Screening crystals that contain calcium for a target minimum direct gap

We looked for a crystal with a minimum direct gap of 6.97 eV, give or take 0.20 eV, among 10 crystals that contain calcium. Candidates were calculated one by one with PBE0@PBE in GPAW. All geometries were relaxed with PBEsol first, and the values here were calculated on those. The table below gives the known mean atomic mass of each candidate.

| candidate | structure | mean atomic mass (u) |
|---|---|---|
| Ca3In2As4 | Pnnm | 72 |
| Ca3ZnO4 | Pmm2 | 31 |
| KCaZrNbO6 | F-43m | 36 |
| CaSnO3 | cubic perovskite | 41 |
| CaCd2As2 | P-3m1 | 83 |
| Ca3AsN | Pm-3m | 42 |
| CaMgAl4O8 | F-43m | 21 |
| KCaNbSnO6 | F-43m | 39 |
| Ca4Te3Se | Pm-3m | 78 |
| CaSnB2O6 | R-3 | 28 |

Among crystals that contain calcium, a higher mean atomic mass has mostly gone with a smaller minimum direct gap in earlier results, and the search uses that as a guide.

First up is KCaNbSnO6. Its minimum direct gap comes out at 6.24 eV.

Too low. We move to a lower mean atomic mass and try Ca3ZnO4 (31 u), which gives 4.47 eV.

The rule of thumb fails for Ca3ZnO4, whose result is further from the target. So the mean atomic mass alone isn't enough, and the search continues. Since that is too low, we pick CaMgAl4O8, whose mean atomic mass is lower at 21 u. Its result is 7.23 eV.

From the last two results, a straight line suggests a mean atomic mass of roughly 22 u. We try CaSnB2O6 (28 u), the nearest remaining, and get 6.92 eV.

This crystal is the one we were after, and the search ends.